Which of the crystals that contain tantalum has the wanted elastic constant C11?

This search goes through 13 crystals that contain tantalum, calculating one elastic constant C11 at a time with PBE+D3(BJ) in the unnamed plane-wave code, until one comes within 6.0 GPa of 123.7 GPa.

We start from the formation energy of each candidate, which earlier calculations have already provided:

| candidate | formation energy (eV/atom) |
|---|---|
| TaNbW2Se4S4 (P-6m2) | -0.88 |
| TaTeS (P-6m2) | -0.71 |
| TaS2 (CdI2 type) | -1.17 |
| TaSnSe4 (P-3m1) | -0.53 |
| Ta2Mo2TeSe7 (P3m1) | -0.68 |
| TaMoTe2Se2 (P-6m2) | -0.43 |
| TaSe2 (CdI2 type) | -0.80 |
| TaWSe3S (P3m1) | -0.78 |
| TaMoS4 (P-6m2) | -1.08 |
| Ta2W2O11 (R-3m) | -2.46 |
| TaMoSe2S2 (P-6m2) | -0.94 |
| TaBiSe2S2 (P3m1) | -0.43 |
| HfTaSe4 (P-6m2) | -0.97 |

The choice of candidate is guided by earlier results for crystals that contain tantalum, in which a higher formation energy mostly came with a lower elastic constant C11. For TaNbW2Se4S4, the first candidate, the calculated elastic constant C11 is 197.3 GPa. Since the result is above the target, we look for a higher formation energy. TaMoTe2Se2, at -0.43 eV/atom, gives 48.5 GPa. From a linear estimate, a formation energy of about -0.66 eV/atom should hit the target. Of the remaining crystals, Ta2Mo2TeSe7 is closest at -0.68 eV/atom, and its result is 163.1 GPa. The linear estimate from the last two results is a formation energy of about -0.59 eV/atom. The closest remaining candidate is TaSnSe4, with -0.53 eV/atom, and it yields 122.5 GPa. That is close enough to 123.7 GPa, and the search among the crystals is complete.